At which biaxial strain in the (0001) plane does Mg2ZnO3 (P3m1) reach a density of 3.790 g/cm³, within 0.005 g/cm³? I worked this out with PBEsol calculations in VASP 6.6.1. Keep in mind that the calculations can only be done at -2.4, -1.6, -0.8 and 0 %.

Starting at −0.8 %, the calculation gave 3.805 g/cm³.

With the current value too high, and given that stretching a crystal usually lowers its density, the sensible next step was 0 %. It produced 3.781 g/cm³.

Neither of the adjacent settings −0.8 % and 0 % gets within the tolerance, although 3.790 g/cm³ lies between what they give. The best of them is 0 %, with 3.781 g/cm³. By linear interpolation the target would be reached at about −0.30 %, which is not one of the available settings.